The target is a volume per atom of 19.979 Å³ for AlAgS2 (P6_3/mmc), with an accepted deviation of 0.050 Å³. The required biaxial strain in the (0001) plane is found from a series of MS0 calculations in VASP 6.6.1. Calculations can be performed only at 0, +1, +2 and +3 %.

A first calculation at 0 % yields 19.660 Å³. So far the result is too low. It is known that stretching a crystal usually gives it more volume. The search is therefore moved to +2 %, and 20.344 Å³ is obtained.

The last two runs are joined by a straight line, which meets the target at roughly +0.9 %. A run at +1 %, the nearest available setting, yields 20.001 Å³. The search therefore ends, the target of 19.979 Å³ having been reached within the tolerance after three runs.